## Searching crystals that contain ruthenium for a wanted density

Which of 13 crystals that contain ruthenium has a density of 9.80 g/cm³, within 0.30 g/cm³? We calculate the density with MACE-MPA-0 in MACE, one candidate at a time. The table below gives the mean atomic mass of all candidates. These values are known beforehand.

| candidate | structure | mean atomic mass (u) |
|---|---|---|
| PtRu2 | P-62m | 132 |
| Sr2RuSnO6 | Fm-3m | 49 |
| CoNiRu | Pmm2 | 73 |
| Ru2P3 | P6_3/mmc | 59 |
| Sr2RuSnO6 | P4/mbm | 49 |
| RhRu | R-3m | 102 |
| BaSrRu2O6 | Fm-3m | 52 |
| SmRu3Si2 | P6/mmm | 85 |
| Co3NiRu3 | R3m | 77 |
| Sr2TiRuS6 | I4/m | 52 |
| KLaRu2O6 | I-42m | 48 |
| Co3IrRu | I4mm | 94 |
| Al4CuRu | P4/mmm | 45 |

In crystals that contain ruthenium, mean atomic mass and density mostly rise together: a higher mean atomic mass goes with a higher density. Earlier results show this, and we use it here.

1. The first candidate is KLaRu2O6. Its density comes out at 6.33 g/cm³.
2. Below the target. Next candidate: Co3NiRu3, with a higher mean atomic mass of 77 u. Result: 10.22 g/cm³.
3. A straight line through the last two results reaches the target at a mean atomic mass near 74 u. The closest candidate still left is CoNiRu (73 u), which gives 9.97 g/cm³.

So this is the crystal we were looking for.